The goal is a maximum zone-centre phonon frequency without LO shift of 719.2 cm⁻¹, within 20.0 cm⁻¹, among 12 crystals that contain cadmium. Each candidate is calculated in turn, using MACE-MPA-0+D3(BJ) in MACE. The table below lists the bulk modulus for each candidate, as known from earlier calculations.

\begin{tabular}{lrr}
\hline
candidate & structure & bulk modulus (GPa) \\
\hline
ZnCdHg2Te4 & Pmm2 & 42 \\
CdAgPO4 & Cmcm & 105 \\
MgZn3Cd2O6 & Cm & 116 \\
Mg2ZnCdO4 & Pm & 112 \\
Mg2CdSeS2 & Cmc2\_1 & 53 \\
Zn3CdO4 & R-3m & 173 \\
Al2CdTe4 & spinel & 53 \\
MgZnCdO3 & P3m1 & 111 \\
Mg2Cd4Te3Se3 & P3m1 & 41 \\
MgCd2Te2Se & Cm & 42 \\
MgZnCd2O4 & Cm & 103 \\
ZnGa4CdO8 & F-43m & 165 \\
\hline
\end{tabular}

Among crystals that contain cadmium, a higher bulk modulus has mostly gone with a higher maximum zone-centre phonon frequency without LO shift in earlier results, and the search uses this as a guide.

1. A first run on Mg2ZnCdO4 yields 572.3 cm⁻¹.
2. Too low. Moving to a higher bulk modulus, we try ZnGa4CdO8 (165 GPa) and get 718.7 cm⁻¹.

This crystal is the one sought, so the search ends after two runs.